Finding the strain along [11-20] under uniaxial stress that gives NbMo3C2N2 (P3m1) the wanted volume per atom

At which strain along [11-20] under uniaxial stress does the volume per atom of NbMo3C2N2 (P3m1) reach 10.31 Å³, within 0.01 Å³? I answer this question with PBEsol calculations in VASP. For this question, I am limited to -1.6, -0.8, 0, +0.8 and +1.6 %.

I start with a run at 0 % and obtain 10.27 Å³.

My result is too low at this point. Since stretching a crystal usually gives it more volume, the next setting should be +1.6 %. It gives 10.36 Å³.

A straight line through the last two runs reaches the target at about +0.71 %. The nearest setting available is +0.8 %, which gives 10.31 Å³.

This is within the tolerance, so the search ends here.

To close, I list the runs described above in the table below, kept in the order in which I ran them.

| strain (%) | volume per atom (Å³) |
|---|---|
| 0 | 10.27 |
| 1.6 | 10.36 |
| 0.8 | 10.31 |